Here's the question. At what strain along [0001] under uniaxial stress does the mean nearest-neighbour distance of Al4NiRhRu2 (R-3m) reach 2.49 Å, within 0.01 Å? We answer it with PW91 calculations in VASP. The choices are -3, -2, -1 and 0 %. Those are the only settings we can run.

First run: 0 %. Result: 2.55 Å. Our value is too high. Because stretching a crystal usually moves its atoms apart, the next step is −1 %. It gives 2.52 Å. Draw a straight line through the last two runs. It hits the target at about −2.0 %. The nearest setting we can use is −2 %. There we get 2.50 Å. Close enough to 2.49 Å. We can stop.

Let's put all the runs in one table, first to last.

```
strain (%)  mean nearest-neighbour distance (Å)
0                                          2.55
−1                                         2.52
−2                                         2.50
```